Aim: find which of 10 crystals of space group Pm that contain silicon has a density of 9.96 g/cm³, within 0.20 g/cm³. The density is calculated with r2SCAN in GPAW, one candidate at a time. Known mean atomic mass of the candidates:

```
candidate      mean atomic mass (u)
CoPd3Si3Ge                     66.9
HfTiW2Si4                      88.3
ZrNi2PtSi4                     64.5
CoNi3Si3Ge                     49.0
NiIr3Si3Ge                     99.0
Ni3IrSi3Ge                     65.6
Si5Ge6Sn                       57.9
Ti2TaPd3Si2Ge                  80.5
Pd2Pt2Si3Ge                    95.0
CoPt3Si3Ge                    100.1
```

Among crystals of space group Pm that contain silicon, a higher mean atomic mass mostly goes with a higher density, according to earlier results. We use this to choose the next candidate.

The search starts with ZrNi2PtSi4. Result: 7.33 g/cm³. Too low. So the next candidate has a higher mean atomic mass. This is HfTiW2Si4, at 88.3 u. Result: 9.83 g/cm³. It meets the target of 9.96 g/cm³ within the tolerance. The search stops after two runs.